For Ge4TeSe2S (Pm), the strain along [010] under uniaxial stress is sought at which the band gap equals 0.47 eV within a tolerance of 0.01 eV. The calculations are done with LDA in GPAW with local orbitals. Prior to the calculations, each crystal structure had been relaxed with rev-vdW-DF2. Runs are possible at -2.25, -1.5, -0.75 and 0 %, and at no intermediate or other setting.

At -2.25 %, the first calculation yields 0.44 eV. The first run, at the extreme setting, gave a value that was too low, which leaves only one direction open. The run at -0.75 % comes next and yields 0.54 eV. A linear estimate from the last two results places the target at about -1.80 %. The closest setting available, -1.5 %, gives 0.47 eV. This lies within the tolerance of the target value, and no further runs are needed.

All of the runs discussed above appear in the following table, in chronological order.

| strain (%) | band gap (eV) |
|---|---|
| -2.25 | 0.44 |
| -0.75 | 0.54 |
| -1.5 | 0.47 |